The aim here is a band gap of 0.653 eV for WMo3Te4Se4 (Imm2), accurate to 0.010 eV, and the setting to vary is the biaxial strain in the (010) plane. All runs use PBE in CP2K 2026.2. The crystal structures were relaxed beforehand with rVV10. It is worth stating the constraint explicitly: the only settings available for runs are 0, +0.75, +1.5 and +2.25 %.

A first run at 0 % yields 0.777 eV. With the first run at one end of the range and its value too high, there is only one direction left to search. +0.75 % comes next and yields 0.723 eV. Treating the last two runs as lying on a straight line, the target falls at about +1.72 %. At +1.5 %, the nearest available setting, we find 0.659 eV. This result is within the tolerance, so the search is finished.